### Selecting among films with (110) faces by their ionisation energy

The question addressed here is which of 11 films with (110) faces reaches an ionisation energy of 4.934 eV, allowing a deviation of 0.090 eV. Candidates were calculated singly with HSE03 in VASP. All calculations start from structures relaxed with PBEsol. The following table lists the band gap of each candidate, taken from earlier calculations.

```
candidate     crystal structure                    film  band gap (eV)
Si3GeC2(110)             C222_1                  13.6 Å            0.9
AlCuSe2(110)              I-42d                   7.9 Å            2.1
CaS(110)              rock salt                  10.0 Å            2.8
PbTe(110)             rock salt                   9.1 Å            1.2
Sn2SeS(110)                   –   8 Å, S at the surface            1.0
SnSe(110)                     –  8 Å, Se at the surface            1.0
ZrHfO4(110)              I4_1/a                   7.1 Å            4.9
ZnSnSb2(110)              I-42d                   8.9 Å            0.4
TiS2(110)                 I-42d                   7.6 Å            1.7
CoSbO4(110)                Imma                   4.2 Å            2.6
MgZnO2(110)              P4/mmm                   4.2 Å            2.5
```

For films with (110) faces, earlier results indicate that the ionisation energy is mostly higher where the band gap is larger. The choice of candidates follows this tendency.

The search begins with CoSbO4(110), which gives 7.268 eV. The next candidate is ZnSnSb2(110), selected for its smaller band gap of 0.4 eV, since the previous value was too high. Its result is 4.740 eV. The last two results define a straight line. It reaches the target at a band gap of about 0.6 eV. Among those left, Si3GeC2(110) is closest, at 0.9 eV, and gives 4.966 eV. The result falls within the tolerance, so this crystal is the one that was looked for, and the search ends after three runs.